The question here is which of 15 crystals of space group P2/m has a shear modulus of 42.5 GPa, within 6.0 GPa. The shear modulus was calculated with PET-OMat-S in UPET, for one candidate at a time.

Earlier calculations give the mean nearest-neighbour distance of every candidate. These values are collected in the table below.

| candidate | mean nearest-neighbour distance (Å) |
|---|---|
| TiAl4Mo | 2.67 |
| YSc7N8 | 2.26 |
| BaSrCd4Sb4 | 3.04 |
| Co3Ni4Pt | 2.46 |
| ZrNb2MoN4 | 2.23 |
| Mg5Hg | 3.03 |
| ZrTi2VN4 | 2.14 |
| Zr6HfRuN8 | 2.24 |
| AgAu3Sn4 | 2.84 |
| ZrHf2C2N | 2.30 |
| GeBiSbTe4 | 2.95 |
| HfTiNbRuN4 | 2.18 |
| Ir2RuWO8 | 1.98 |
| Ba2Mg3Zr2Co2 | 2.83 |
| Co2Ni4PdPt | 2.57 |

Among crystals of space group P2/m, a larger mean nearest-neighbour distance mostly goes with a lower shear modulus, according to earlier results. This guides which candidate to try next. Starting with ZrNb2MoN4, we obtain a shear modulus of 156.8 GPa. This is too high, so the next candidate should have a larger mean nearest-neighbour distance. We chose GeBiSbTe4, with a mean nearest-neighbour distance of 2.95 Å, which gives 12.5 GPa. Fitting a straight line to the last two results gives a mean nearest-neighbour distance of about 2.80 Å for the target. The next candidate is Ba2Mg3Zr2Co2 (2.83 Å), the nearest one remaining, which gives 19.9 GPa. From the last two results, a straight line suggests a mean nearest-neighbour distance of about 2.46 Å. The nearest candidate still available is Co3Ni4Pt, with 2.46 Å, and its result is 94.9 GPa. The linear estimate based on the last two results is a mean nearest-neighbour distance of about 2.72 Å. We therefore calculated TiAl4Mo, whose mean nearest-neighbour distance of 2.67 Å is the closest among those left, and obtained 64.2 GPa. The search did not yield a suitable crystal for the target of 42.5 GPa. Based on the values obtained and the rule used to choose candidates, such a crystal should have a mean nearest-neighbour distance between 2.67 Å and 2.83 Å. There is no untried candidate in this range. The nearest value was that of TiAl4Mo, 64.2 GPa.